Task: find the biaxial strain in the (0001) plane at which ZnSe (wurtzite) has a band gap of 1.089 eV, within 0.010 eV. The runs use PBE in Quantum ESPRESSO. The available settings are 0, +1, +2 and +3 %, and no others.

We begin at 0 % and get 1.197 eV.

The first run sat at an end of the range. Its value was too high. So only the settings on one side are left. We try +2 % next and get 1.082 eV.

This meets the target 1.089 eV. No further runs are needed.